Which of the crystals of space group Fmm2 that contain phosphorus meets a band gap target

Question: which of 12 crystals of space group Fmm2 that contain phosphorus has a band gap of 1.23 eV, within 0.04 eV? The band gap is calculated for one candidate at a time with PBE in GPAW 26.7.0. The crystal structures were relaxed beforehand with PBEsol.

The table gives the known mean atomic mass of each candidate.

```
candidate      mean atomic mass (u)
Ga2In2As3P                    78.10
TaNb7P8                       67.44
Rb2Hf2Au2PN3                  99.49
GaIn3Sb2P2                    89.96
Ca12Bi2Sb3PO3                 63.96
Rb2Ti2Au2PN3                  73.36
AlGaAsP                       50.65
In8AsP7                       75.64
Ga3InSb2P2                    78.68
Ga2In2Sb3P                    95.67
Ga2In2SbP3                    72.97
Ca12BiSb3P2O3                 55.48
```

For crystals of space group Fmm2 that contain phosphorus, mean atomic mass and band gap have mostly moved in opposite directions in earlier results: a higher mean atomic mass, a smaller band gap. Candidates are picked accordingly.

Run 1: Ga2In2SbP3. Result 0.41 eV. Since the value is below the target, AlGaAsP follows, with its lower mean atomic mass of 50.65 u. It gives 1.25 eV. This crystal is the one sought. Search complete.